**Si5Ge3 (Cmm2): strain along [010] under uniaxial stress required for a target mean nearest-neighbour distance**

For Si5Ge3 (Cmm2), the strain along [010] under uniaxial stress giving a mean nearest-neighbour distance of 2.3786 Å within 0.0008 Å is located with r2SCAN calculations in VASP. Calculations are available only at -1.6, -0.8, 0, +0.8 and +1.6 %.

We start at 0 %, which gives 2.3769 Å. The current value is too low, and stretching a crystal usually moves its atoms apart. Accordingly, +0.8 % is tried next and yields 2.3791 Å. The target of 2.3786 Å is thus met within tolerance, after two runs. Interpolation between the runs places exactly 2.3786 Å at about +0.618 %.